This search asks which of 11 crystals that contain nitrogen reaches an estimated Vickers hardness of 8.65 GPa, with a tolerance of 0.40 GPa. The calculations use PBEsol in VASP 6.6.1 and treat the candidates one by one.

We can draw on earlier calculations here, since they give the formation energy of every candidate. The table that follows summarizes them.

```
candidate   structure  formation energy (eV/atom)
Ge2SnN4        P2_1/m                      -0.042
AlGa2AsN2        Imm2                      -0.466
AlGaPN         Pmc2_1                      -0.613
AlIn2AsN2        Imm2                      -0.276
GaAlN2          I-42d                      -1.060
Ga2PN           P-4m2                      -0.277
B3AsPN           P3m1                      -0.081
Al3As2N         I-4m2                      -0.500
AlN               R3m                      -1.506
Ga4AsPN2        P-42m                      -0.208
Al5GaAsPN4         P3                      -0.777
```

We can let earlier results guide the search. Among crystals that contain nitrogen, those with a higher formation energy have mostly shown a lower estimated Vickers hardness.

We begin with B3AsPN, whose estimated Vickers hardness comes out as 13.88 GPa. The result is too high. Following our rule, we turn to Ge2SnN4, which has a higher formation energy of -0.042 eV/atom, and obtain 8.43 GPa. So this is the crystal we were looking for, with a result close enough to 8.65 GPa. The search took two runs.